A series of PBE calculations in VASP 6.6.1 was undertaken to establish the biaxial strain in the (11-20) plane at which the density of AlGa2InSb4 (R3m) lies within 0.01 g/cm³ of 4.97 g/cm³. Calculations can be carried out only at the following settings: -1, 0, +1 and +2 %.

The initial run was made at 0 % and produced 5.03 g/cm³. It is established that stretching a crystal usually lowers its density. Given that the value so far is too high, the next setting to examine is +1 %, and its result is 4.97 g/cm³. This value agrees with the target of 4.97 g/cm³ within the tolerance, and the search ends here.